Question: at which biaxial strain in the (001) plane does the volume per atom of Hf2SiGeO8 (I-4) reach 9.96 Å³, within 0.01 Å³? Calculations with PBEsol in VASP answer it. The accessible settings are limited to 0, +0.5, +1 and +1.5 %.

The first run, at 0 %, gives 9.90 Å³. So far the value is too low, and stretching a crystal usually gives it more volume. Hence the next run uses +1 %. Result: 10.02 Å³.

A straight line through the last two runs reaches the target at about +0.50 %. The nearest available setting is +0.5 %, which gives 9.96 Å³. This lies within the tolerance of the target, so no further run is needed. Total: three runs.